Which of these 9 crystals of space group P-1 has an effective electron mass of 0.905 mₑ, within 0.060 mₑ? The effective electron mass is calculated for one candidate at a time with PBE+D3(BJ) in VASP. From earlier calculations, we already know the minimum direct gap of every candidate. The table lists them.

\begin{tabular}{lr}
\hline
candidate & minimum direct gap (eV) \\
\hline
LiAgAu2Br8 & 0.58 \\
P2S3 & 1.92 \\
NbSe2Br2 & 0.90 \\
Re3Te2Se2Br & 0.80 \\
LiBH8O7 & 4.05 \\
SbPF10 & 4.09 \\
NaBH8O7 & 4.00 \\
V2O5 & 1.92 \\
As2S3 & 1.82 \\
\hline
\end{tabular}

The choice is guided by earlier results for crystals of space group P-1. There, crystals with a larger minimum direct gap mostly had a larger effective electron mass. Candidate one is NbSe2Br2, which gives 1.189 mₑ. That is too high, so next is a crystal with a smaller minimum direct gap. This is LiAgAu2Br8, at 0.58 eV, and it gives 0.916 mₑ. At 0.916 mₑ, LiAgAu2Br8 meets the target.